To find a longitudinal speed of sound of 3.00 km/s within 0.05 km/s among 12 crystals that contain mercury, the candidates are calculated one by one with PET-MAD-S 1.6 in UPET 0.3.1. For each candidate, the volume per atom is known from earlier calculations and is given below.

| candidate | structure | volume per atom (Å³) |
|---|---|---|
| Zn2CdHg3Te6 | P1 | 32.892 |
| Cd2HgS3 | P3m1 | 25.643 |
| Zn3Hg2SeS4 | Imm2 | 22.635 |
| HgTe | rock salt | 28.414 |
| Al2HgS4 | I-4 | 22.783 |
| Mg3CdHgSe5 | Imm2 | 27.487 |
| Zn3Hg2PbSe6 | Cm | 26.774 |
| SrHgN | P4_2/mmc | 21.483 |
| CdHgTeSe | R3m | 32.283 |
| MgHgS2 | P3m1 | 24.432 |
| HgZnTe2 | P3m1 | 31.919 |
| MgZnHgTe3 | P3m1 | 32.525 |

Within crystals that contain mercury, earlier results link a larger volume per atom to a smaller value of longitudinal speed of sound in most cases. The candidates are chosen accordingly. First, Cd2HgS3 is calculated, giving a longitudinal speed of sound of 3.68 km/s. Because the result is too high, CdHgTeSe is calculated next. Its volume per atom of 32.283 Å³ is larger, and it yields 2.96 km/s. This crystal fulfils the condition, which concludes the search.